Using PBE in VASP 6.6.1, I searched for the pressure that brings the change in volume per atom of Cu2PbAsP (P4mm) to −10.7 %, within 0.4 %. Runs can be done at 2, 4, 6 and 8 GPa and at no other setting.

My first run was at 6 GPa. It gave −8.5 %.

The value is too high, and one run alone does not show the direction. A second run at 8 GPa gave −10.6 %. Since this lies within the tolerance, no further runs were needed. The search took two runs in total.